## Ga2TeSe (R3m): lattice parameter a against pressure

Which pressure gives Ga2TeSe (R3m) a lattice parameter a of 3.9422 Å, within 0.0080 Å? This is found by calculation, with PBE+D3(BJ) in GPAW. The available settings are 0, 2, 4 and 8 GPa, and no others.

The search begins at 2 GPa, which gives 3.8894 Å.

0 GPa is tried next because the value so far is too low and pressure usually shortens the lattice parameters. The result is 3.9394 Å. This lies close enough to the target of 3.9422 Å, and the search stops after two runs.